**Which strain along [100] under uniaxial stress brings Al3As2P (I-4m2) to the wanted band gap**

At which strain along [100] under uniaxial stress does Al3As2P (I-4m2) reach a band gap of 1.54 eV, within 0.01 eV? I worked this out with RPBE calculations in VASP 6.6.1. The setup allows runs at -2.25, -1.5, -0.75 and 0 %, but not at any other setting.

At 0 %, the first result was 1.61 eV.

After the first result came back too high at an end of the range, the search could only go one way. −0.75 % was next in line and returned 1.54 eV.

This lands close enough to the target of 1.54 eV, and the search ended after two runs.